Searching films with (100) faces for a wanted electron affinity

Among 15 films with (100) faces, we look for one whose electron affinity comes to 3.75 eV, with a tolerance of 0.09 eV. We compute the electron affinity candidate by candidate, using HSE03 in VASP. For the geometry, we rely on a prior relaxation with PBE.

The table below lists the band gap for each candidate, taken from earlier calculations.

| candidate | crystal structure | film | band gap (eV) |
|---|---|---|---|
| ZrTiO4(100) | I-4m2 | 7.8 Å | 4.21 |
| SrSnN2(100) | P4/nmm | 6.0 Å | 0.22 |
| In3AsP2(100) | I-4m2 | 8.5 Å | 1.53 |
| SiGe2(100) | I-4m2 | 8.0 Å, H-capped | 1.72 |
| HfTiO4(100) | I-4m2 | 3.9 Å | 4.98 |
| Sc2Al3GaN6(100) | C2/m | 13.6 Å | 1.53 |
| SiGeO4(100) | Cmmm | 12.3 Å | 3.99 |
| Sc2GeTe2Se2(100) | Imm2 | 8.6 Å | 0.94 |
| SiGe(100) | Pmma | 9.9 Å, H-capped | 1.58 |
| Sc2GeTe4(100) | I-4m2 | 8.9 Å | 0.99 |
| Ga3Sb2As(100) | Imm2 | 8.6 Å | 1.19 |
| Zr3Hf2O10(100) | – | 9 Å, Hf at the surface | 4.24 |
| Pb3TeSe2(100) | Immm | 12.8 Å | 1.38 |
| ZrO2(100) | P4_2/nmc | 9.1 Å | 4.05 |
| CdBiS2Br(100) | C2/m | 13.2 Å | 1.35 |

The choice follows a trend from earlier results. In films with (100) faces, the electron affinity is mostly smaller when the band gap is larger.

We begin the search with Sc2GeTe4(100). Its electron affinity comes out as 3.97 eV.

Because the result is too high, we move to a larger band gap and choose Pb3TeSe2(100) (1.38 eV). Its result is 3.47 eV.

A linear estimate from the last two results points to a band gap of about 1.16 eV. Ga3Sb2As(100) comes closest among those left, with 1.19 eV, and gives 3.77 eV.

That is close enough to 3.75 eV, and the search ends with this crystal.